Finding the share of Pb replaced by Ba for a target band gap in Pb3As2O8 (C2)

We look for the share of Pb replaced by Ba at which Pb3As2O8 (C2) has a band gap of 6.2 eV. A deviation of up to 0.1 eV is accepted. The calculations use HSE06@PBE in GPAW 26.7.0. The structures used here were not relaxed with the same method. Their relaxation had been done with PBEsol. The available settings are limited to 0, 33.3, 66.7 and 100 %.

We begin with a run at 66.7 %. This gives 5.0 eV. This is too low. With one run, the right direction is unknown. The second run uses 33.3 %. Its result is 4.7 eV. The change moved away from the target. So the search turns to 100 %, on the other side. The result is 6.2 eV. That meets the target of 6.2 eV. No further runs are needed.